This search looked among 10 crystals of space group P-43m for one with a minimum direct gap of 3.3 eV, within 0.2 eV. Candidates were calculated one after another using PBE0 in VASP. The structures used here had first been relaxed with r2SCAN. The mean atomic mass of every candidate was already known and is listed below.

| candidate | mean atomic mass (u) |
|---|---|
| Hf3GeO8 | 61 |
| Hf3SnO8 | 65 |
| Mg4Te3Se | 70 |
| Mg3ZnSe4 | 57 |
| Hg4Te3Se | 158 |
| Cd4Te3Se | 114 |
| Y4Sb2Te3 | 109 |
| Mg3ZnO4 | 25 |
| Zn4Te3Se | 90 |
| Hf3TiO8 | 59 |

Among crystals of space group P-43m, a higher mean atomic mass mostly went with a smaller minimum direct gap in earlier results, and the search made use of this.

The first candidate was Hf3TiO8, with a minimum direct gap of 6.0 eV. To bring the value down, a higher mean atomic mass was needed. Y4Sb2Te3, with a mean atomic mass of 109 u, came next and gave 1.1 eV. A straight line through the last two results put the target at a mean atomic mass of about 87 u. Of the crystals left, Zn4Te3Se came nearest (90 u), and it gave 2.7 eV. From the last two results, a straight line pointed to a mean atomic mass of about 83 u. The remaining crystal closest to this was Mg4Te3Se, with 70 u. Its result was 3.7 eV. No crystal was found. Over four runs, the computed values, together with the search rule, narrowed the expected mean atomic mass to the range from 70 u to 90 u. No untried candidate lay in this range. The closest computed value was 3.7 eV, for Mg4Te3Se.